## Finding a chosen formation energy among crystals of space group P31m

This entry searches 11 crystals of space group P31m for one with a formation energy of -0.282 eV/atom, within 0.050 eV/atom. Each candidate is calculated in turn with r2SCAN+D3(BJ)-ATM in the unnamed plane-wave code.

Here are the candidates together with their volume per atom, as found in earlier calculations.

\begin{tabular}{lr}
\hline
candidate & volume per atom (Å³) \\
\hline
GeSn2Se3S3 & 23.854 \\
Zr2TiZn3N6 & 11.675 \\
MgZn2Cd3O6 & 13.826 \\
Sc3Al3In5BN12 & 12.857 \\
Sc3Al3Ga5BN12 & 11.252 \\
GaIn5N6 & 14.700 \\
Ge2SnSe3S3 & 22.734 \\
ScIn5N6 & 15.276 \\
MgZn3Cd2O6 & 13.072 \\
Al6As5P & 22.240 \\
Mg2Zn3CdO6 & 12.344 \\
\hline
\end{tabular}

The choice here is guided by earlier results for crystals of space group P31m, where a larger volume per atom has mostly come with a higher formation energy.

1. The first candidate is MgZn3Cd2O6, and its formation energy comes out as -1.671 eV/atom.
2. Too low. Moving to a larger volume per atom, the next choice is Ge2SnSe3S3 (22.734 Å³), which yields -0.311 eV/atom.

This is the crystal that was being looked for, so the search ends here.